**Effect of biaxial strain in the (001) plane on the density of Mn3GaN (Pm-3m)**

Calculations with MACE-MPA-0 in MACE 0.3.16 locate the biaxial strain in the (001) plane that brings the density of Mn3GaN (Pm-3m) to 7.45 g/cm³, within 0.01 g/cm³. Results are available solely for 0, +0.5, +1 and +1.5 %.

The first run, at 0 %, gives 7.50 g/cm³.

With the current value too high, the search moves to +1 %, because stretching a crystal usually lowers its density. This setting gives 7.40 g/cm³.

By a straight line through the two latest runs, the target lies at about +0.50 %, so +0.5 % is next, giving 7.45 g/cm³.

This is within the tolerance of the target, and the search ends.